For HfC (rock salt), the strain along [001] under uniaxial stress is varied until the volume per atom is 12.336 Å³ within 0.006 Å³. All runs use PBEsol in GPAW 26.7.0. The settings open to calculation are 0, +0.5, +1 and +1.5 %, and no others.

The first run, at 0 %, gives 12.298 Å³.
So far the result is too low, and because stretching a crystal usually gives it more volume, the search moves to +1 %: 12.381 Å³.
The last two runs, joined by a straight line, put the target at about +0.46 %. The run at +0.5 %, nearest available, gives 12.339 Å³.
The result is within the tolerance, and the search stops.